We look for a crystal with a band gap of 0.678 eV, give or take 0.090 eV, among 13 crystals that contain germanium. The calculations use GLLB-SC in GPAW 26.7.0 and are done for one candidate at a time. Before these calculations, the structures were relaxed with a different method, rev-vdW-DF2. The table below lists the candidates with their mean atomic mass, which is already known.

```
candidate    structure  mean atomic mass (u)
GeTe              Cmcm                 100.1
Ge3PbTe3S           Pm                 105.0
Ge3PbTe2SeS         Pm                  98.9
GeO               Pbcm                  44.3
Sc2Ge2Te5        P-3m1                  97.0
Ge2NF             Aem2                  44.6
Ge4SeS3            R3m                  58.2
Ge3SnTeSe3          Pm                  87.6
GeSn3O4             Cm                  61.6
Ge7SnSe6S2          Pm                  72.8
CdGeO2            Pnma                  54.3
GeBi2Sb2Se7      P-3m1                 107.2
Ge2PBr          Pmn2_1                  64.0
```

Among crystals that contain germanium, a higher mean atomic mass mostly goes with a smaller band gap, according to earlier results. This helps us choose the next candidate.

A calculation for GeO comes first and yields 3.746 eV. We are above the target, so we move to GeBi2Sb2Se7, with a higher mean atomic mass of 107.2 u. Its result is 0.431 eV. From a straight line through the last two results we estimate a mean atomic mass of 102.5 u. The nearest candidate left is GeTe, with 100.1 u, giving 0.666 eV. The result fits the target of 0.678 eV, so this is the crystal we wanted. In all, the search took three runs.